**Finding a target defect formation energy among hafnium vacancies**

LDA calculations in the unnamed code are used to find, among 9 hafnium vacancies, one with a defect formation energy of 4.45 eV. A result within 0.50 eV counts as a match. Candidates are calculated one by one.

For each candidate, the outward shift of the neighbours is known from earlier calculations. The values follow.

| candidate | crystal structure | defect | mean outward shift of neighbours (Å) |
|---|---|---|---|
| CaHfNi2C2 | P-4m2 | Hf vacancy, cell of 23 atoms | 0.023 |
| ZrHfO4 | P-4m2 | Hf vacancy, +2.4% biaxial strain in the (001) plane, cell of 47 atoms | 0.104 |
| Hf4CN2 | I4/mmm | Hf vacancy (5-fold site), cell of 34 atoms | 0.105 |
| Zr2HfTiO8 | I-4 | Hf vacancy, cell of 47 atoms | 0.130 |
| Hf3TaNb2N6 | P3m1 | Hf vacancy (site 3 of 3), cell of 47 atoms | 0.056 |
| Hf5NbC6 | P-3m1 | Hf vacancy (site 3 of 3), cell of 47 atoms | 0.068 |
| HfTa2C3 | Immm | Hf vacancy, cell of 29 atoms | 0.033 |
| Hf2SiSnO8 | I-4m2 | Hf vacancy (8-fold site), cell of 23 atoms | 0.272 |
| Hf3Ni2Si3 | Cmcm | Hf vacancy (16-fold site), cell of 47 atoms | −0.021 |

Within hafnium vacancies, the defect formation energy is mostly higher where the outward shift of the neighbours is larger. Earlier results show this trend. It guides which candidate comes next.

The first candidate is the Hf vacancy in Hf5NbC6. Its defect formation energy comes out at 8.72 eV.

The result is above the target. The next candidate should have a smaller outward shift of the neighbours. The Hf vacancy in CaHfNi2C2, at 0.023 Å, gives 5.99 eV.

A straight line through the last two results puts the target at an outward shift of the neighbours of about −0.002 Å. Of the candidates left, the Hf vacancy in Hf3Ni2Si3 comes nearest, with −0.021 Å. It gives 4.14 eV.

The crystal meets the target. No further candidates are needed.